Among 10 crystals of four elements, a crystal with a volume per atom of 9.101 Å³, within 0.500 Å³, is sought. Candidates are calculated one after another with PET-OMat-S, using UPET.

The candidates are listed below together with their mean atomic mass, which is known in advance.

```
candidate     structure  mean atomic mass (u)
Cs2Zn2Br3Cl3      P-6m2                 74.26
La2Zn6GeSn2        Amm2                 89.10
ScTlAg2S4           I-4                 74.16
Ba2YNbO6          Fm-3m                 55.25
Al4Co2NiAg         Pmmm                 49.04
Ga2SbAs2P          Imm2                 73.67
Li3Co4O4F3       I4/mmm                 26.97
Co3Si2SeS           R3m                 49.14
Cu2PbPN          P4/mmm                 75.85
Ga2In2As3N          R3m                 75.98
```

The choice of the next candidate is guided by earlier results for crystals of four elements, in which a higher mean atomic mass is mostly accompanied by a larger volume per atom.

Beginning with Ba2YNbO6, the calculation yields a volume per atom of 15.611 Å³.

The result lies above the target. Moving to a lower mean atomic mass, the next candidate is Al4Co2NiAg (49.04 u), which gives 12.924 Å³.

To bring the result down, a candidate with a lower mean atomic mass is needed. The next calculation is for Li3Co4O4F3, with a mean atomic mass of 26.97 u, and gives 9.409 Å³.

This crystal is therefore the one sought, and the search ends here.